Using VASP 6.6.1 with r2SCAN, we change the share of Zr replaced by Pt for Zr3Se2S4 (single layer) until its electron affinity lies within 0.1 eV of 4.5 eV. The available settings are 0, 33.3, 66.7 and 100 %, and no others.

The first run, at 0 %, gives 5.2 eV. Since the first run, at an extreme setting, came out too high, the search can only move in one direction. 33.3 % is next and yields 5.0 eV. Right direction, too small a step. The next run is further on, at 66.7 %, and gives 4.8 eV. The target is still not reached after a step in the right direction, so the next run is at 100 %: 4.5 eV. That meets the target 4.5 eV within the tolerance. Search complete after four runs.